Question: which of 12 crystals that contain sulfur has a shear modulus of 28.4 GPa, within 1.0 GPa? Method: SevenNet-0 in SevenNet, one candidate per run. Below is the formation energy for every candidate. These values were calculated earlier.

| candidate | structure | formation energy (eV/atom) |
|---|---|---|
| ZrSn3TeS7 | R3m | −0.630 |
| Zn2SeS | P3m1 | −0.752 |
| Mg3ZnS2O2 | Cmmm | −1.455 |
| LaYTi2S6 | Fm-3m | −1.448 |
| ScAgS2 | P3m1 | −1.231 |
| CdHgTeS | R3m | −0.342 |
| MgHg3Se2S2 | Amm2 | −0.435 |
| La8TeSe2SO8 | C2/m | −3.099 |
| Mg2SeS | R3m | −1.326 |
| ZrHfSnS6 | P3m1 | −1.001 |
| Cd4TeSeS2 | Cm | −0.578 |
| Cd2TeS | P3m1 | −0.526 |

Among crystals that contain sulfur, those with a higher formation energy mostly have a lower shear modulus. The search uses this as a guide. The first candidate is MgHg3Se2S2. Its shear modulus comes out at 12.6 GPa. This is too low. A crystal with a lower formation energy is next: ScAgS2, with −1.231 eV/atom. It gives 16.5 GPa. The value falls short. Moving to a lower formation energy, the next candidate is Mg3ZnS2O2 (−1.455 eV/atom). It gives 58.4 GPa. The last two points, joined by a straight line, reach the target near a formation energy of −1.295 eV/atom. Mg2SeS is the nearest candidate left (−1.326 eV/atom). It gives 18.0 GPa. The result is below the target. The next candidate should have a lower formation energy. LaYTi2S6, at −1.448 eV/atom, gives 28.2 GPa. This crystal is the match. The search took five runs.